The aim is to find, among 13 crystals of space group C2, one with a minimum direct gap of 1.090 eV, within 0.200 eV. We calculate the minimum direct gap for one candidate at a time with PBEsol in Quantum ESPRESSO. The formation energy of every candidate is already known from earlier calculations:

| candidate | formation energy (eV/atom) |
|---|---|
| Al8Ga2Sb5AsP4 | -0.25 |
| Sc6AlGaN8 | -1.73 |
| Si2SnO6 | -2.33 |
| In2Au2S3O3 | -0.54 |
| ScInSi2O7 | -2.80 |
| Cs2GePbO4 | -1.53 |
| ScGaSi2O7 | -2.83 |
| ScAlSi2O7 | -3.10 |
| ZrSi3O8 | -2.94 |
| Al2GaIn2As5 | -0.31 |
| LiIn5Te8 | -0.35 |
| K2SnPbO3 | -1.37 |
| LiAl4Ag3O8 | -2.08 |

For crystals of space group C2, earlier results point to a rule: a higher formation energy usually means a smaller minimum direct gap. That guides the choice of candidates.

Starting with ScInSi2O7, we get 3.648 eV. Too high. We move to a higher formation energy and try K2SnPbO3 (-1.37 eV/atom), which gives 1.163 eV. That fits, so the search stops with this crystal.